This section looks for the biaxial strain in the (001) plane at which the in-plane stress of In5Au3Sn3Sb (Amm2) comes to 1.0 GPa (to within 0.1 GPa). The calculations use PBEsol in VASP 6.6.1. The choice of settings is limited to -1.5, -0.75, +0.75 and +1.5 %, and no further values can be calculated.

The first run, at +0.75 %, gives 0.5 GPa. As things stand the result is too low. We know that more stretching needs more tensile stress, and this points towards +1.5 %. That setting gives 1.0 GPa. That is close enough to the target to count, and the search ends here.